## Effect of strain along [1-100] under uniaxial stress on the mean nearest-neighbour distance of SiC (R3m)

Calculations with PBEsol in VASP 6.6.1 were run to find the strain along [1-100] under uniaxial stress that brings the mean nearest-neighbour distance of SiC (R3m) to 1.8833 Å, within 0.0010 Å. Only the following settings are available for the runs: -0.75, 0, +0.75 and +1.5 %.

With the first setting, 0 %, the value is 1.8864 Å.

So far the value is too high. Since stretching a crystal usually moves its atoms apart, the next setting lies on the side that corrects this, and -0.75 % gives 1.8790 Å. The search ends without a match. Between -0.75 % and 0 %, which are neighbours among the available settings, the target of 1.8833 Å is bracketed, yet both results miss the tolerance. The nearer one belongs to 0 % (1.8864 Å), and linear interpolation puts the target at about -0.31 %.